# Choosing from crystals of 5 elements by band gap

Among 11 crystals of 5 elements, the aim is one with a band gap of 1.83 eV, within 0.10 eV. Candidates are calculated one after another with r2SCAN in VASP.

Below is the volume per atom of each candidate, taken from earlier calculations.

```
candidate,volume per atom (Å³)
Hf4Ti2SiGeO16 (P-4m2),11.6
ZrHfTa2NbC5 (Imm2),11.7
ZnCuAgSiSe4 (I-4),22.6
Al2Ga2SbAs2P (C2),23.6
Cu2HgSiTe3S (Cm),25.7
Zn3Cd3Te4SeS (P1),29.0
Hg2GeSnAsP3 (P1),24.6
Zn3SiGe2C3S3 (P31c),14.7
GeSnBiSb3Te8 (Pm),32.5
LuNbSiGeO8 (I-4m2),11.3
TiSi2Ge4SnO16 (Pmm2),9.4
```

The choice of candidates rests on earlier results for crystals of 5 elements: those with a larger volume per atom mostly have a smaller band gap. I started with TiSi2Ge4SnO16. Its band gap comes out as 2.20 eV. Since the value is too high, the next choice is Hf4Ti2SiGeO16, whose volume per atom is larger at 11.6 Å³. The result is 4.29 eV. Against the rule of thumb, Hf4Ti2SiGeO16 moved the value away from the target. The volume per atom evidently does not decide alone. I continued from there. Since the value is too high, the next choice is Hg2GeSnAsP3, whose volume per atom is larger at 24.6 Å³. The result is 0.00 eV. Below the target. Zn3SiGe2C3S3 has a smaller volume per atom, 14.7 Å³, and gives 1.83 eV. This is the crystal in question. The search is finished after four runs.